### Search among crystals of space group Fm-3m for a given elastic constant C12

Which of these 13 crystals of space group Fm-3m reaches an elastic constant C12 of 68.33 GPa within 5.00 GPa? Running them in turn with LDA in SIESTA. Earlier calculations give the formation energy of each candidate. They are listed below.

| candidate | formation energy (eV/atom) |
|---|---|
| TiSnPb2O6 | -2.284 |
| Cs2CdPbI6 | -1.402 |
| Sr2VAlO6 | -3.383 |
| Ba2NaBrO6 | -1.900 |
| TiSnH6 | 0.233 |
| KBa2BrO6 | -1.852 |
| TiSnBr6 | -1.236 |
| Sr2CaMoO6 | -3.133 |
| Ba2LiBrO6 | -1.931 |
| TiSnF6 | -3.226 |
| Ba2TiPbO6 | -2.880 |
| TiSnCl6 | -1.508 |
| Cs2CdPbF6 | -2.786 |

Earlier results on crystals of space group Fm-3m: as the formation energy rises, the elastic constant C12 mostly falls. A higher formation energy usually means a lower elastic constant C12. This guides which candidate to try. TiSnPb2O6 first. Result: 123.91 GPa. Too high. Next comes TiSnBr6, whose formation energy is higher at -1.236 eV/atom. Its result is 7.80 GPa. Linear estimate for formation energy: -1.782 eV/atom. KBa2BrO6 is closest among those left, with -1.852 eV/atom. Value 41.68 GPa. Linear estimate: formation energy near -2.337 eV/atom. Nearest remaining candidate is Ba2LiBrO6, at -1.931 eV/atom. Got 81.34 GPa. The value is too high. With a higher formation energy of -1.900 eV/atom, Ba2NaBrO6 is next and gives 60.44 GPa. Result: none. Wanted a crystal with a formation energy between -1.931 eV/atom and -1.900 eV/atom. This follows from the results so far and the rule that guided the search. No remaining candidate has a value there. Ba2NaBrO6 was nearest, at 60.44 GPa.